**Finding the strain along [11-20] under uniaxial stress at which MgAl2C2 (P-3m1) reaches a target longitudinal speed of sound**

This section asks which strain along [11-20] under uniaxial stress gives MgAl2C2 (P-3m1) a longitudinal speed of sound of 9.42 km/s, within 0.01 km/s, and answers it with PBEsol calculations in Quantum ESPRESSO 7.5. Calculations can be done at -1, 0, +1 and +2 % and at no other setting.

The first value, obtained at -1 %, is 9.48 km/s.

A value that is too high at the outermost setting leaves a single direction open. The search therefore continues with 0 % and obtains 9.42 km/s.

The result lies close enough to 9.42 km/s, so the search stops after two runs.